# A target density of states near the Fermi level among crystals that contain boron

The aim is to find, among 10 crystals that contain boron, one with a density of states near the Fermi level of 0.49 states/eV per atom, to within 0.01 states/eV per atom. The density of states near the Fermi level is calculated with PBE in Quantum ESPRESSO, one candidate at a time.

The mean nearest-neighbour distance of each candidate, from earlier calculations, is listed below.

| candidate | mean nearest-neighbour distance (Å) |
|---|---|
| BSbN2 (P3m1) | 1.75 |
| InBBiP (Pmm2) | 2.25 |
| FeCoB2 (Pmn2_1) | 1.96 |
| NiB (Cmcm) | 1.95 |
| B2AsN (Cm) | 1.65 |
| AlB4PN4 (R3m) | 1.63 |
| HfTiBN (R3m) | 2.24 |
| Sc3NiBC3 (Cm) | 1.89 |
| CrCoB8 (C2/m) | 1.79 |
| InBSbN (R3m) | 1.90 |

The choice is guided by earlier results for crystals that contain boron: where the mean nearest-neighbour distance is larger, the density of states near the Fermi level is mostly higher too.

First comes NiB. Its density of states near the Fermi level is 0.30 states/eV per atom. That is too low. The next candidate has a larger mean nearest-neighbour distance: HfTiBN (2.24 Å), which gives 0.22 states/eV per atom. The rule of thumb fails for HfTiBN, whose result lies further from the target. The mean nearest-neighbour distance is not the only factor. The search goes on. As the value is below the target, InBBiP is chosen next for its larger mean nearest-neighbour distance of 2.25 Å. It yields 0.48 states/eV per atom. Close enough to 0.49 states/eV per atom, so this crystal is the one looked for.